**Tuning the lattice parameter c of Bi (R-3m) by pressure**

For Bi (R-3m), the lattice parameter c should reach 11.451 Å, give or take 0.040 Å. The setting varied is the pressure, and each run uses r2SCAN in VASP. Runs are available only at the following settings: 0, 1, 2 and 4 GPa.

A first run at 0 GPa yields 12.295 Å.
At this point the value is too high. We know that pressure usually shortens the lattice parameters. Following that, the next choice is 2 GPa, and the result is 11.759 Å.
The last two runs, joined by a straight line, give an estimate of about 3.1 GPa. The next run therefore goes to 4 GPa, the nearest available setting, giving 11.452 Å.
That is within the tolerance of the target, so the search ends after three runs in total.

The following table gathers every run described so far, listed in the order they were done.

\begin{tabular}{lr}
\hline
pressure (GPa) & c (Å) \\
\hline
0 & 12.295 \\
2 & 11.759 \\
4 & 11.452 \\
\hline
\end{tabular}